Which of these 8 crystals that contain tantalum reaches a density of states near the Fermi level of 0.25 states/eV per atom (within 0.02 states/eV per atom)? We check one candidate after another with PBEsol calculations in GPAW 26.7.0. We start from the mean nearest-neighbour distance of the candidates, which earlier calculations have already provided.

| candidate | structure | mean nearest-neighbour distance (Å) |
|---|---|---|
| Ba2TaAsO6 | P4/mmm | 2.17 |
| TiTaSi2 | R-3m | 2.53 |
| Ta2WMoP4 | Pmm2 | 2.47 |
| TaNbN2 | Imm2 | 2.21 |
| ZrTa2 | I4/mmm | 2.84 |
| HfTaSiGe | P2_1/m | 2.57 |
| TaVSi2 | Pmmm | 2.54 |
| TaPF | Cmmm | 2.27 |

The choice is guided by a trend seen in earlier results for crystals that contain tantalum: the ones with a larger mean nearest-neighbour distance mostly have a higher density of states near the Fermi level. First up is TaPF, with a density of states near the Fermi level of 0.42 states/eV per atom. The result is above the target, so we move to a smaller mean nearest-neighbour distance and try Ba2TaAsO6, at 2.17 Å. It gives 0.05 states/eV per atom. A linear estimate based on the last two results lands at a mean nearest-neighbour distance of about 2.22 Å. The nearest remaining candidate, TaNbN2 (2.21 Å), gives 0.07 states/eV per atom. After three runs, the search ends without a hit. The results and the search rule point to a mean nearest-neighbour distance between 2.21 Å and 2.27 Å for the crystal we are after, and no candidate left on the list sits there. Closest result: TaPF, with 0.42 states/eV per atom.